# Screening crystals of space group Cmcm for a given minimum direct gap

Among 11 crystals of space group Cmcm, the search looks for a minimum direct gap of 1.13 eV, allowing 0.08 eV. Each candidate is calculated separately with rVV10 in the unnamed code. The table lists the volume per atom of every candidate, taken from earlier calculations.

```
candidate,volume per atom (Å³)
GeS,21.483
AgC2N3,14.142
Pb3SO6,18.318
AgCNO,15.305
CuC2N3,13.417
LiC2N3,11.194
MgS,20.410
AuC2N3,14.181
Pb3TeO6,20.823
PbSe,29.858
Pb3SeO6,19.541
```

Among crystals of space group Cmcm, a larger volume per atom has mostly gone with a smaller minimum direct gap in earlier results. The search uses this as a guide. The search starts with MgS, which gives 2.88 eV. The result exceeds the target. Next comes PbSe, whose volume per atom is larger at 29.858 Å³. Result: 0.72 eV. The result falls short of the target. Next comes GeS, whose volume per atom is smaller at 21.483 Å³. Result: 1.07 eV. The crystal meets the criterion, so no further candidate is needed. Total: three runs.